At which biaxial strain in the (110) plane does the volume per atom of LaIrSi3 (I4mm) come to 17.36 Å³, within 0.02 Å³? This is determined here by calculations with AM05, carried out in VASP. Only the settings -2.25, -1.5, -0.75 and 0 % were available for the runs.

The first run, at 0 %, gives 17.67 Å³. At this point the result is too high. It is known that stretching a crystal usually gives it more volume. This points the search toward -1.5 %, where the value is 17.37 Å³. Since this falls within the tolerance, the search is finished.